We searched 10 sheets that contain calcium for one with an ionisation energy of 6.77 eV, within 0.10 eV, calculating the ionisation energy of each candidate in turn with HSE06@PBE in GPAW 26.7.0. The crystal structures had been relaxed beforehand with PBE+D3(BJ).

The band gap of each candidate was already known from earlier calculations and is listed below.

| candidate | form | band gap (eV) |
|---|---|---|
| CaCdH4O4 | single layer | 4.442 |
| CaAsTe3 | 2 layers | 1.406 |
| CaCdCl4 | 2 layers | 5.306 |
| CaMgCl4 | 2 layers | 6.850 |
| CaHBr | 2 layers | 5.529 |
| CaPb3I8 | single layer | 3.462 |
| CaBiS2F | single layer | 1.153 |
| CaCdBr4 | 2 layers | 4.355 |
| CaCl2 | parallel, Cl over Cl | 7.270 |
| CaH2O2 | 4 layers | 5.333 |

Among sheets that contain calcium, earlier results indicated that the ionisation energy was mostly higher where the band gap was larger. The search was guided by this.

The calculation for the first candidate, CaBiS2F, gave 5.14 eV. The value fell short of the target, so the search turned to a crystal with a larger band gap, CaPb3I8 at 3.462 eV. The result was 6.81 eV. This was the crystal we had been looking for, and the search ended there.